**Finding the strain along [001] under uniaxial stress that gives Mn2Fe2Ni3Pd (P4mm) a target transverse strain**

The task is to find the strain along [001] under uniaxial stress that gives Mn2Fe2Ni3Pd (P4mm) a transverse strain of -0.7 %, to within 0.1 %. The runs use PET-OMat-S in UPET. Calculations are available only at the following settings: -1.5, -0.75, +0.75 and +1.5 %.

At -1.5 %, the result is 0.7 %. So far the result is too high. It is known that a crystal that is stretched in one direction usually shrinks across it. The search therefore continues with -0.75 % and obtains 0.3 %.

The direction was right, the step too small. A run at +0.75 %, further on, gives -0.4 %. The last two runs, joined by a straight line, point to about +1.39 %. The run at +1.5 %, the nearest setting, gives -0.7 %. With this value inside the tolerance, no further runs are needed.